Screening crystals of two elements for a prescribed density

Calculations with r2SCAN+D3(BJ) in VASP are used to search 13 crystals of two elements for one with a density of 4.9 g/cm³, within 0.2 g/cm³. Only one candidate is calculated at a time. Below, each candidate is listed together with its known mean atomic mass.

| candidate | structure | mean atomic mass (u) |
|---|---|---|
| LuS | rock salt | 103.52 |
| TeI4 | I4_1/amd | 127.04 |
| TaS2 | R3m | 81.69 |
| Sb2Se3 | Pnma | 96.09 |
| SiC | P6_3mc | 20.05 |
| VS2 | R3m | 38.35 |
| PCl3 | P6_3 | 34.33 |
| SBr | Aea2 | 55.98 |
| AlAu | R-3m | 111.98 |
| SiGe7 | Amm2 | 67.06 |
| HfSe2 | CdI2 type | 112.14 |
| NbS2 | P6_3/mmc | 52.34 |
| BP | zinc blende | 20.89 |

The selection is guided by earlier results for crystals of two elements, in which a higher mean atomic mass mostly accompanies a higher density.

1. The search is begun with NbS2, for which 4.6 g/cm³ is obtained.
2. Since the result falls short of the target, the next candidate should have a higher mean atomic mass. SBr is chosen (55.98 u), and 3.2 g/cm³ is obtained.
3. The outcome for SBr moves away from the target, so the mean atomic mass is seen to be an imperfect guide. The search is continued with the remaining candidates. As the result is too low, SiGe7 is taken next, its mean atomic mass of 67.06 u being higher. The calculation gives 5.0 g/cm³.

This result is within the tolerance of the target, so the search among the crystals is complete.